To find the share of In replaced by Ga at which In2AsP (P-4m2) has a mean nearest-neighbour distance of 2.420 Å (within 0.010 Å), I ran r2SCAN calculations in the unnamed plane-wave code. Runs are restricted to the following settings: 0, 25, 50, 75 and 100 %.

I started at 50 %, which gives 2.447 Å. The value is above the target. With a single point the direction is unknown, so I tried 25 % next, which gives 2.475 Å. Drawing a straight line through the last two results gives roughly 74 %. The next run is at 75 %, the nearest available setting, and gives 2.417 Å. The value is acceptably close to 2.420 Å, so no further runs are needed.